The share of S replaced by Se at which the maximum zone-centre vibration frequency of ZrTiS6 (Pm) reaches 533 cm⁻¹, within 2 cm⁻¹, was determined from rVV10 calculations performed with the unnamed plane-wave code. The available settings are restricted to 0, 33.3, 50, 83.3 and 100 %.

At 83.3 %, a value of 401 cm⁻¹ was obtained. As the result fell short of the target and one run does not indicate the direction, a second calculation was performed at 33.3 %, yielding 528 cm⁻¹. Since the previous change was insufficient though correct in direction, the next run was made further on, at 0 %, yielding 534 cm⁻¹. This result agrees with the target within the tolerance, so that no further runs were required.